Which of the crystals that contain ruthenium has the wanted maximum zone-centre phonon frequency without LO shift?

The question here is which of 10 crystals that contain ruthenium reaches a maximum zone-centre phonon frequency without LO shift of 185.46 cm⁻¹, give or take 20.00 cm⁻¹. We calculated the maximum zone-centre phonon frequency without LO shift one candidate at a time, using PBEsol in VASP.

We already have the mean atomic mass for all candidates. It is given in the following table.

```
candidate              mean atomic mass (u)
Ir3Ru3W2 (P-6m2)                      155.9
TaRuAs (half-Heusler)                 119.0
Ru2Mo3N5 (P-6m2)                       56.0
Al2CuRu (Cmme)                         54.6
Ba2RuH6 (Fm-3m)                        42.4
TiNbAl2Ru4 (P4/mmm)                    74.9
RuWSi2 (Heusler)                       85.3
AlNiRu2 (Heusler)                      72.0
FeRu (CsCl type)                       78.5
RuWO4 (Cmmm)                           58.2
```

Our choice was guided by earlier results for crystals that contain ruthenium, where those with a higher mean atomic mass mostly have a lower maximum zone-centre phonon frequency without LO shift. For Al2CuRu, our first candidate, we get a maximum zone-centre phonon frequency without LO shift of 491.49 cm⁻¹. The result is too high. FeRu, with a mean atomic mass of 78.5 u, is a candidate with a higher mean atomic mass, and it gives 196.52 cm⁻¹. Since this is within the tolerance of the target, we can stop here.